The question considered here is at which shear strain between [001] and [110] the band gap of CdTe (zinc blende) reaches 0.490 eV, to within 0.007 eV. It is answered by calculations with PBEsol in GPAW 26.7.0. All structures used here were first relaxed with HSE06. It should be understood that results can be obtained solely at 0, +1.5, +3 and +4.5 %.

A first calculation at 0 % yields 0.588 eV. A value that is too high at the extreme setting used first confines the search to one side. Accordingly, the next run is made at +3 % and gives 0.513 eV. On a linear estimate from the preceding two runs, the target should be met near +3.9 %. The next run is at +4.5 %, the nearest setting available, and gives 0.478 eV. The target of 0.490 eV lies between the results for the neighbouring settings +3 % and +4.5 %, but neither result is within the tolerance. The closer of the two is +4.5 %, with 0.478 eV. A straight line between the two results reaches the target at about +4.0 %.